For Na6AsPO8 (P23), which pressure gives a band gap of 3.81 eV within 0.02 eV? Calculations with RPBE in GPAW answer this. The crystal structures were relaxed beforehand with r2SCAN. We can run at 0, 2.5, 5 and 7.5 GPa and at no other setting.

Start at 5 GPa. Result: 4.14 eV. Too high. The direction is not yet known. A probe at 2.5 GPa gives 4.00 eV. A straight line through the last two runs reaches the target at about -0.9 GPa. The nearest available setting is 0 GPa. It gives 3.81 eV. That meets the target of 3.81 eV within the tolerance. No further runs are needed.

Table of all runs, in the order performed:

| pressure (GPa) | band gap (eV) |
|---|---|
| 5 | 4.14 |
| 2.5 | 4.00 |
| 0 | 3.81 |